**A survey of crystals that contain arsenic for a chosen minimum direct gap**

We seek, among 14 crystals that contain arsenic, a crystal whose minimum direct gap equals 0.46 eV to within 0.06 eV, calculating the minimum direct gap of each candidate in turn with VASP using PBEsol. As a starting point, the volume per atom of every candidate is available from earlier calculations, and these values are given in the following table.

| candidate | structure | volume per atom (Å³) |
|---|---|---|
| Ag3AsO3 | R3c | 13.75 |
| YAs3O8 | Cm | 10.97 |
| Al3In3As2P4 | Cm | 23.59 |
| Al3In2As3P2 | Imm2 | 23.81 |
| BaMg2AsP | P4mm | 28.34 |
| GaInAsP | Pmm2 | 23.95 |
| NaLi2As | Heusler | 16.25 |
| BiAsS4 | I4_1/a | 22.37 |
| AlB2As3 | Imm2 | 16.41 |
| B2BiAs | P-4m2 | 16.68 |
| Ba4As2O | I4/mmm | 32.49 |
| Ga3SbAs2 | C2 | 24.51 |
| Al7Sb2As4P | R3m | 24.28 |
| Y2AsPS8 | I-4m2 | 23.52 |

For crystals that contain arsenic, earlier results show that the volume per atom and the minimum direct gap mostly move in opposite directions, with a larger volume per atom usually coinciding with a smaller minimum direct gap, and the search made use of this. The first calculation, for B2BiAs, returns 0.74 eV. Because the last value is too high, BiAsS4 is chosen next for its larger volume per atom of 22.37 Å³, yielding 0.48 eV. This value matches the target of 0.46 eV within the tolerance, so this crystal is the one sought.